A mean nearest-neighbour distance of 2.561 Å, to within 0.050 Å, is the aim of a search among 16 crystals of space group I4/mmm. Candidates are calculated one at a time with LDA in GPAW.

Each candidate is listed below with its mean atomic mass, known in advance.

\begin{tabular}{lr}
\hline
candidate & mean atomic mass (u) \\
\hline
LuAu2 & 189.6 \\
PdBi2 & 174.8 \\
SrRu2P2 & 70.3 \\
Ba2Hg & 158.4 \\
Tl4Bi3Sb & 195.8 \\
Ba2HfO4 & 73.9 \\
SrCd2Ge2 & 91.5 \\
NbGa3 & 75.5 \\
CaNi2Ge2 & 60.5 \\
BaZn2Si2 & 64.9 \\
HfTi2N3 & 52.7 \\
Ba2SnO4 & 65.3 \\
CuAu2 & 152.5 \\
LaCu2Ge2 & 82.3 \\
WP2 & 81.9 \\
Zr2N2O & 45.3 \\
\hline
\end{tabular}

Earlier results for crystals of space group I4/mmm show that a higher mean atomic mass mostly goes with a larger mean nearest-neighbour distance. This is used to guide the choice.

1. As the first candidate, Ba2SnO4 is calculated, and its mean nearest-neighbour distance comes out as 2.206 Å.
2. The value lies below the target. The next candidate, SrCd2Ge2, has a higher mean atomic mass (91.5 u) and yields 2.767 Å.
3. A straight line through the last two results places the target at a mean atomic mass of about 81.9 u. Of the remaining candidates, WP2 comes nearest (81.9 u) and gives 2.581 Å.

This crystal matches the target of 2.561 Å, and the search is stopped.